Finding a crystal with a chosen density among crystals that contain cobalt

Task: among 12 crystals that contain cobalt, find one with a density of 7.952 g/cm³, within 0.200 g/cm³. I compute one candidate at a time, using PET-OMat-S in UPET.

Each candidate with its known mean atomic mass:

| candidate | mean atomic mass (u) |
|---|---|
| YCo2Si2 (I4/mmm) | 52.6 |
| Co7Ni (Fm-3m) | 58.9 |
| Cd2Co2N (Cmmm) | 71.3 |
| GdCo3B2 (P6/mmm) | 59.3 |
| Co3NiSi3Ge (R3) | 49.0 |
| Cr2GaCo (Heusler) | 58.2 |
| Al6Co (Immm) | 31.5 |
| CaMgCo4S8 (F-43m) | 39.8 |
| Co4PdPt (R-3m) | 89.5 |
| CoNi3Si4 (Pm) | 43.4 |
| NbAlCo2 (P4/mmm) | 59.4 |
| MnCo3 (R-3m) | 57.9 |

Previous results for crystals that contain cobalt link mean atomic mass and density. Those with a higher mean atomic mass mostly have a higher density, and I choose on that basis.

First candidate: Al6Co. Result: 3.507 g/cm³. Too low a result was obtained, and the next candidate, Cd2Co2N, was picked for its higher mean atomic mass of 71.3 u. Its result is 8.514 g/cm³. Too high. Moving to a lower mean atomic mass, the next choice is NbAlCo2 (59.4 u), which yields 7.637 g/cm³. I made three runs in total and found nothing. Judging by those results and the search rule, the wanted mean atomic mass lies between 59.4 u and 71.3 u. I have no untried candidate there. The closest I got was 7.637 g/cm³, for NbAlCo2.